# Tuning the density of SiGeO4 (P-42_1m) by biaxial strain in the (001) plane

Target: a density of 4.960 g/cm³ ± 0.010 g/cm³ for SiGeO4 (P-42_1m). Parameter varied: biaxial strain in the (001) plane. Method: PET-OMat-S, UPET. No setting other than -1.2, 0, +1.2 and +2.4 % can be used in the runs.

At 0 % the first result is 5.141 g/cm³.

The current result is too high. It is known that stretching a crystal usually lowers its density, so the search moves to +2.4 %, where the value is 4.963 g/cm³. The value is within the tolerance, which ends the search after two runs.